# Finding the biaxial strain in the (0001) plane that gives TaNbC2 (R-3m) a chosen maximum zone-centre phonon frequency without LO shift

The maximum zone-centre phonon frequency without LO shift of TaNbC2 (R-3m) is to reach 681.4 cm⁻¹ within 2.0 cm⁻¹. The biaxial strain in the (0001) plane needed is found by calculations with PBE in the unnamed code. Runs are possible only at -3, -1.5, 0, +1.5 and +3 %.

At 0 % the value is 653.3 cm⁻¹. The value is too low, and the direction is not yet known. A second run at +1.5 % gives 646.4 cm⁻¹.

That step moved away from the target. At -1.5 %, on the other side, the result is 665.4 cm⁻¹. The last two runs, joined by a straight line, put the target near -4.0 %. At -3 %, the closest setting available: 681.5 cm⁻¹. The search is complete after four runs, as this result lies within tolerance.